I looked for a crystal with an electron affinity of 6.6 eV, within 0.1 eV, among 9 films that contain oxygen, working through them one at a time with LDA in CP2K. The geometries come from an earlier relaxation with r2SCAN, not from these calculations.

The following table gives the band gap of all the candidates, as found in earlier calculations.

| candidate | crystal structure | film | band gap (eV) |
|---|---|---|---|
| ZnSnO3(0001) | R-3 | 9.4 Å | 1.962 |
| GeO2(001) | rutile | 7.2 Å | 0.447 |
| La2ZnNiO6(11-20) | R-3 | 11.0 Å | 0.490 |
| ScInO3(0001) | R-3 | 19.1 Å | 2.859 |
| AlInO3(11-20) | R3m | 8.1 Å | 1.457 |
| MgTiO3(0001) | R-3 | 13.9 Å | 3.528 |
| CdHClO(11-20) | P6_3mc | 7.3 Å | 2.830 |
| ZnO(110) | zinc blende | 9.7 Å | 1.123 |
| MnSeO3(100) | Pnma | 12.0 Å | 0.926 |

In earlier results for films that contain oxygen, the ones with a larger band gap mostly have a smaller electron affinity, so I picked candidates with that in mind.

For ZnO(110), the first one I calculated, the result was 5.2 eV.

To bring the value up, the next candidate needed a smaller band gap, so I took GeO2(001) (0.447 eV), which gave 6.6 eV.

That matches 6.6 eV, so this crystal is the one the search was after.